At which biaxial strain in the (001) plane would the mean nearest-neighbour distance of LuAu (CsCl type) come to 3.068 Å, within 0.001 Å? We answered this with CHGNet 0.3.0 runs in the chgnet package. Runs were possible only at -1.5, 0, +1.5 and +3 %.

The first run, at 0 %, gave 3.060 Å.

Because stretching a crystal usually moves its atoms apart, and the value so far was too low, we moved to +1.5 %. It gave 3.068 Å. The value was within the tolerance, which ended the search.